Lu (hcp): the pressure needed for a wanted lattice parameter a

At which pressure does the lattice parameter a of Lu (hcp) reach 3.413 Å, within 0.002 Å? I answer this with PBEsol calculations in GPAW. Runs are available at 0, 0.5, 1 and 1.5 GPa and at no other settings.

Run one, at 0 GPa: 3.443 Å. The value so far is too high. Since pressure usually shortens the lattice parameters, I moved to 0.5 GPa, which gives 3.433 Å.

Drawing a straight line through the last two results puts the target near 1.50 GPa. At 1.5 GPa, the nearest setting, I obtain 3.412 Å. With 3.412 Å at 1.5 GPa, the target of 3.413 Å is met, using three runs in all.